Which of 13 crystals of three elements has a shear modulus of 61.2 GPa, within 2.0 GPa? We calculated the shear modulus with r2SCAN+rVV10 in the unnamed plane-wave code, one candidate at a time. We list below the formation energy of each candidate. The values come from earlier calculations.

\begin{tabular}{lr}
\hline
candidate & formation energy (eV/atom) \\
\hline
GaInSe2 (P6\_3mc) & -0.6371 \\
Al3As2P (P3m1) & -0.6430 \\
Ge2SeS (Pmc2\_1) & -0.2690 \\
WMoSe4 (P-6m2) & -0.6852 \\
Y2Si2O7 (C2/m) & -3.5573 \\
AlInS3 (R3c) & -1.0419 \\
CrMoS4 (P-6m2) & -0.8957 \\
Hf2SeS3 (P3m1) & -1.7962 \\
Zn2TeSe (P3m1) & -0.6422 \\
MgSiP2 (I-42d) & -0.5182 \\
TiSiS4 (P-4m2) & -1.0165 \\
YGa2N3 (P-3m1) & -0.7166 \\
Ca3SnO (Pm-3m) & -1.8476 \\
\hline
\end{tabular}

For crystals of three elements, earlier results show that the shear modulus is mostly lower where the formation energy is higher. The search made use of this.

For Hf2SeS3, the first candidate, the shear modulus is 26.5 GPa. To raise the result, we chose Y2Si2O7, whose formation energy is lower (-3.5573 eV/atom). This gives 61.4 GPa. This crystal meets the target of 61.2 GPa, and the search ends.